## NaCl (rock salt): setting the band gap with the pressure

The question here is at which pressure the band gap of NaCl (rock salt) reaches 6.05 eV, within 0.05 eV. We answer it with PBE+D3(BJ) calculations in SIESTA 5.4.2. The available settings are limited to 0, 2, 4, 6 and 8 GPa.

We start at 0 GPa and get 5.30 eV.

The first run already used a setting at one end of the range, and its result came out too low. That leaves only the settings on one side, so the next run uses 4 GPa, which gives 5.80 eV.

A linear estimate from the last two runs points to about 6.0 GPa. The nearest setting we can use is 6 GPa, and it gives 6.02 eV.

The result is close enough to the target, so we are done after three runs.